Which of 10 crystals that contain cobalt has a net spin moment per atom of 1.0 μB, within 0.1 μB? We calculate the net spin moment per atom for one candidate at a time, with PBE in GPAW 26.7.0. The crystal structures were relaxed beforehand with PBEsol.

We already have the density of states near the Fermi level for all candidates from earlier calculations. They are listed below.

```
candidate,DOS within 0.2 eV of the Fermi level (states/eV per atom)
Mn2CoIrGe2 (P-6m2),0.702
Al3CoPt4 (P3m1),0.607
Co3Rh3W2 (Amm2),0.624
FeCo2NiB2 (Fmm2),1.006
AlCo (R-3m),0.882
Co2NiCu (I4/mmm),1.121
LaCoP3 (C2/m),0.574
HfCo2Pt2 (I4/mmm),0.816
Fe6CoPt (P4/mmm),0.626
ZrCoNiSi2 (I-4m2),0.680
```

Earlier results for crystals that contain cobalt show a pattern. Those with a higher density of states near the Fermi level mostly have a larger net spin moment per atom. We use this to choose the next candidate. The search begins with FeCo2NiB2, which gives 0.7 μB. This is too low. So we pick a crystal with a higher density of states near the Fermi level: Co2NiCu, with 1.121 states/eV per atom. It gives 1.0 μB. So this is the crystal we were looking for.